### Searching crystals of space group R3m that contain carbon for a chosen elastic constant C44

The aim is to find, among 11 crystals of space group R3m that contain carbon, one with an elastic constant C44 of 34.0 GPa, within 5.0 GPa. Candidates are calculated one after another with MACE-MPA-0 in MACE 0.3.16. Known values of the formation energy, from earlier calculations, are listed for each candidate below.

| candidate | formation energy (eV/atom) |
|---|---|
| Sc2Hf3PC4 | -0.8930 |
| TaNb3P3C | -0.5946 |
| Zr2Hf3CN4 | -1.6522 |
| LaYCO | -1.6861 |
| HfVWC2 | -0.3684 |
| NbSi4C5 | -0.1343 |
| CaPCN | -0.4587 |
| MgSnSeC | 0.2777 |
| Si5Ge4C | 0.2306 |
| ZrHfAl4C5 | -0.4401 |
| HfVCN | -1.0482 |

The search relies on a trend seen in earlier results for crystals of space group R3m that contain carbon. Those with a higher formation energy mostly have a lower elastic constant C44.

The search starts with Sc2Hf3PC4, which gives 124.1 GPa.

That is too high, so the next candidate has a higher formation energy: Si5Ge4C, with 0.2306 eV/atom. It gives 35.2 GPa.

That matches the target of 34.0 GPa, so this is the crystal sought. The search stops here.